Determination of the pressure at which WMoTe2Se2 (P3m1) reaches a specified lattice parameter a

At which pressure does the lattice parameter a of WMoTe2Se2 (P3m1) come to 3.3674 Å, to within 0.0030 Å? Calculations with PBE+D3(BJ) in VASP 6.6.1 are used to answer this. Calculations are available only at the following settings: 0, 1.5, 3 and 4.5 GPa.

At 0 GPa, the initial calculation yields 3.3868 Å. So far the result is too high. It is known that pressure usually shortens the lattice parameters. The search therefore moves to 3 GPa, which yields 3.3483 Å. A linear estimate based on the last two results places the target near 1.5 GPa. The closest setting that can be used is 1.5 GPa, and it yields 3.3667 Å. This lies within the tolerance around the target of 3.3674 Å, and the search ends after three runs.